The aim is to identify, among 9 crystals that contain nitrogen, one with an effective electron mass of 0.46 mₑ within 0.04 mₑ. The candidates are calculated one after the other with PBEsol in SIESTA.

Earlier calculations provide the minimum direct gap for every candidate. These values are collected in the following table.

| candidate | structure | minimum direct gap (eV) |
|---|---|---|
| TiSi5N8 | F-43m | 3.2 |
| ScAl2N3 | P3m1 | 3.0 |
| ScAl2InN4 | Pm | 2.1 |
| Hf3Si3N8 | C2 | 1.7 |
| ScAl7N8 | P3m1 | 3.0 |
| Sc2GaIn2N5 | R3m | 1.8 |
| ZnSiN2 | P3m1 | 0.8 |
| LaN3O6 | R3m | 2.2 |
| Li9P2N | R-3m | 1.4 |

The choice is guided by a trend seen in earlier results for crystals that contain nitrogen: among them, a larger minimum direct gap mostly goes with a larger effective electron mass.

The calculation is first performed for ZnSiN2, yielding an effective electron mass of 0.25 mₑ. A crystal with a larger minimum direct gap is needed because the last value is too low. The choice falls on Li9P2N (minimum direct gap 1.4 eV), which gives 0.37 mₑ. From a straight line through the two most recent results, a minimum direct gap of about 1.8 eV is expected to meet the target. The next candidate is Sc2GaIn2N5, whose minimum direct gap of 1.8 eV comes closest, and the result is 0.43 mₑ. With this, the crystal that was sought has been found.